Suppose we need a crystal with an ionisation energy of 5.29 eV, within 0.10 eV, from a set of 16 films with (100) faces. Calculations with r2SCAN in VASP 6.6.1 are done for one candidate after another.

The following table gives the band gap of the candidates, as found in earlier calculations.

| candidate | crystal structure | film | band gap (eV) |
|---|---|---|---|
| Ag2HgSiTe4(100) | I-42m | 15.7 Å | 0.78 |
| Ga2Te5(100) | I4/m | 7.9 Å | 1.51 |
| AlGa4Sb5(100) | Imm2 | 8.8 Å | 0.89 |
| Zn2CdS3(100) | Cmc2_1 | 17.8 Å | 2.56 |
| BaSrF4(100) | P4/nmm | 8.4 Å | 6.31 |
| Mg2SeS(100) | Pmmn | 7.5 Å | 2.14 |
| YSc2InN4(100) | I4/mmm | 7.0 Å | 1.39 |
| In3As2N(100) | I-4m2 | 4.1 Å | 0.50 |
| BSbO4(100) | I-4 | 4.8 Å | 3.93 |
| Si2Sn(100) | I-4m2 | 8.2 Å, H-capped | 1.00 |
| Sc5InN6(100) | C2/m | 6.8 Å | 1.21 |
| GaIn2Sb3(100) | Imm2 | 9.0 Å | 0.91 |
| Al2GaInN4(100) | I-4 | 9.0 Å | 0.72 |
| MnSeO3(100) | Pnma | 12.0 Å | 1.97 |
| CdCu2GeSe4(100) | I-42m | 8.6 Å | 0.81 |
| Al2GaSbAs2(100) | I-4m2 | 4.2 Å | 1.50 |

In earlier results for films with (100) faces, the band gap and the ionisation energy mostly rise together, those with a larger band gap having a higher ionisation energy. We follow this trend in choosing.

We begin with YSc2InN4(100), which gives 3.78 eV. Being below the target, this points to a larger band gap, so we try Zn2CdS3(100) at 2.56 eV. It yields 6.47 eV. A linear estimate from the last two results suggests a band gap near 2.05 eV. The closest remaining candidate is MnSeO3(100), at 1.97 eV, which yields 5.81 eV. Joining the two most recent results by a straight line, the target should lie at a band gap of roughly 1.51 eV. We therefore try Ga2Te5(100) (1.51 eV) and obtain 5.59 eV. The result is too high. Following the rule of thumb, we pick Al2GaSbAs2(100), which has a smaller band gap of 1.50 eV, and obtain 5.29 eV. This crystal is the one we were looking for, found after five runs.